Determination of the strain along [1-100] under uniaxial stress at which W3Te4Se2 (P3m1) attains a specified transverse strain

The strain along [1-100] under uniaxial stress at which the transverse strain of W3Te4Se2 (P3m1) reaches -0.159 %, within 0.030 %, is sought. It is determined by calculations with rev-vdW-DF2 in VASP. Calculations are available only at the settings -1.6, -0.8, +0.8 and +1.6 %.

The first run, at +1.6 %, gives -0.274 %. The current value being too low, the next setting is taken on the side indicated by the fact that a crystal that is stretched in one direction usually shrinks across it. At -0.8 %, 0.140 % is found. A straight line through the last two runs reaches the target at about +0.93 %. The nearest available setting, +0.8 %, gives -0.140 %. Agreement with the target within the tolerance is reached, and the search is closed, three runs having been made.

The following table lists every run mentioned in the preceding text, in the sequence in which the runs were made.

```
strain (%)	transverse strain (%)
1.6	-0.274
-0.8	0.140
0.8	-0.140
```